Searching among crystals of four elements for a given elastic constant C12

Among 9 crystals of four elements, which reaches an elastic constant C12 of 126.21 GPa to within 4.00 GPa? Unnamed-code calculations with PBE, one candidate at a time, will tell. Previous calculations provide the formation energy for each candidate, shown in the table.

| candidate | structure | formation energy (eV/atom) |
|---|---|---|
| LuMnCoSi2 | I-4m2 | -0.669 |
| GaIn2Sb2P | P3m1 | -0.135 |
| LaGaIn2O6 | R3 | -2.027 |
| GaInHgTe4 | I-4 | -0.299 |
| Zn2CdHgS4 | P3m1 | -0.577 |
| LuScPt2Bi2 | R3m | -0.945 |
| LiInAg6O4 | R-3m | -0.341 |
| Nb2WCN2 | P3m1 | -0.756 |
| Zn2PbSe2S | P-3m1 | -0.429 |

Earlier results for crystals of four elements show that those with a higher formation energy mostly have a lower elastic constant C12. This guides the choice of candidates.

Starting with LiInAg6O4, the elastic constant C12 comes out at 64.10 GPa.

The result is below the target. We move to a lower formation energy and take LuScPt2Bi2 (-0.945 eV/atom), which gives 68.02 GPa.

The value falls short of the target, so the next candidate has a lower formation energy. LaGaIn2O6, at -2.027 eV/atom, gives 127.41 GPa.

This crystal is the one sought, and the search ends here.